We look for the biaxial strain in the (11-20) plane that brings the density of In6SbAs5 (P3m1) to 5.426 g/cm³. A deviation of 0.020 g/cm³ is allowed. The method is PET-OMat-S, in UPET. The available settings are -4.5, -3, -1.5 and 0 %, and no others.

At -3 %, the first run gives 5.538 g/cm³. At this point the value is too high. The next setting follows from a known fact: stretching a crystal usually lowers its density. So we take 0 %. This gives 5.330 g/cm³. Draw a straight line through the last two results. It meets the target near -1.4 %. So the next run is at -1.5 %, which gives 5.434 g/cm³. This meets the target 5.426 g/cm³. No further runs are needed.